**Which of the crystals that contain phosphorus has the wanted maximum zone-centre phonon frequency without LO shift?**

Among 11 crystals that contain phosphorus, one with a maximum zone-centre phonon frequency without LO shift of 439.4 cm⁻¹, within 10.0 cm⁻¹, is wanted. The calculations are done with PET-MAD-S 1.6 in UPET 0.3.1, candidate by candidate. From earlier calculations, the candidates have the following values of bulk modulus.

\begin{tabular}{lrr}
\hline
candidate & structure & bulk modulus (GPa) \\
\hline
AlInP2 & P-4m2 & 71.8 \\
InBSbP & P3m1 & 77.2 \\
Al5GaP6 & P31m & 81.5 \\
InSiP & R3m & 70.3 \\
In8Sb3As2P3 & P3m1 & 53.3 \\
TiWPC & P-6m2 & 226.4 \\
Al4As3P & Amm2 & 70.3 \\
AlGa3SbP3 & Amm2 & 68.6 \\
Ag3Bi2PSe6 & P-3m1 & 61.3 \\
In6PN5 & P3m1 & 119.5 \\
Al3AsPN & P3m1 & 94.7 \\
\hline
\end{tabular}

Earlier results for crystals that contain phosphorus show that those with a higher bulk modulus mostly have a higher maximum zone-centre phonon frequency without LO shift. We use this to guide the choice of the next candidate.

1. We begin with Al4As3P. Its maximum zone-centre phonon frequency without LO shift comes out as 394.7 cm⁻¹.
2. That is too low. Moving to a higher bulk modulus, we take Al5GaP6, whose bulk modulus is 81.5 GPa. Its result is 436.0 cm⁻¹.

With a result this close to 439.4 cm⁻¹, this crystal is the answer, found after two runs.